**Identification of a crystal with a prescribed band gap among crystals that contain tin**

Among 10 crystals that contain tin, a crystal with a band gap of 0.656 eV within 0.100 eV is sought. The candidates are calculated one after another with vdW-DF-C09 in SIESTA 5.4.2. The calculations were carried out on structures that had already been relaxed with PBEsol. The table below lists the known mean atomic mass of each candidate.

| candidate | mean atomic mass (u) |
|---|---|
| SiSn (Cm) | 73 |
| Si6Ge7Sn (C2) | 57 |
| Ca2ZrSnO6 (Fm-3m) | 39 |
| ZnCdSn2O6 (R3) | 51 |
| NiAg2Sn (Pmn2_1) | 98 |
| Rb2SnPbIBr5 (Pmmm) | 102 |
| Sr2ZrSnO6 (Pmm2) | 48 |
| Li2Ag4GeSn (P4/nmm) | 80 |
| ZrCuSn2 (P4/nmm) | 98 |
| Sr2ZrSnO6 (P4/mmm) | 48 |

Earlier results for crystals that contain tin show that those with a higher mean atomic mass mostly have a smaller band gap. This trend was used to guide the choice of candidates. The first candidate is Sr2ZrSnO6 (P4/mmm), for which a band gap of 2.464 eV is obtained. The value is too high, and Li2Ag4GeSn, having a higher mean atomic mass of 80 u, is therefore examined. It gives 0.000 eV. The last two results, joined by a straight line, indicate a mean atomic mass of approximately 71 u. The candidate closest to this, SiSn (73 u), gives 0.000 eV. The value is too low, and Si6Ge7Sn, having a lower mean atomic mass of 57 u, is therefore examined. It gives 0.606 eV. This crystal is therefore the one that was sought, and the search was concluded after four runs.